### Selecting from films that contain bismuth by surface energy

There are 12 films that contain bismuth to choose from. We want a surface energy of 0.54 J/m², with a tolerance of 0.02 J/m². SevenNet 0.13.0 computes one candidate at a time with SevenNet-l3i5. Earlier calculations give the mean nearest-neighbour distance of each candidate. The table lists these values.

```
candidate         crystal structure    film  mean nearest-neighbour distance (Å)
Ba2TaBiO6(010)                 C2/m  12.1 Å                               2.1534
Bi4Te3(11-20)                  R-3m  11.1 Å                               3.0202
TlBiSeS(100)                   C2/m  15.1 Å                               2.9159
Na3Bi(0001)                P6_3/mmc  19.3 Å                               3.1838
Li2NbBiO6(11-20)                R-3  10.5 Å                               1.9722
Ni3Bi4(001)                    C2/m   5.5 Å                               2.6624
Bi4PClO4(010)                  C2/m   5.8 Å                               2.3323
AuBiO3(010)                    Ama2   6.6 Å                               2.0507
LiPd2Bi(110)                Heusler   4.6 Å                               2.6797
GaInBi2(001)               P4_2/nmc   9.9 Å                               2.9797
PdBi2(001)                     C2/m  16.8 Å                               2.8323
In5BiSb4(11-20)                 R3m   4.6 Å                               2.8494
```

The choice rests on earlier results for films that contain bismuth. There, a larger mean nearest-neighbour distance mostly comes with a lower surface energy.

First candidate: GaInBi2(001), with a surface energy of 0.11 J/m². Too low. The next candidate needs a smaller mean nearest-neighbour distance. We take Ba2TaBiO6(010), at 2.1534 Å. The result is 0.55 J/m². This matches the target of 0.54 J/m². The crystal sought is found after two runs.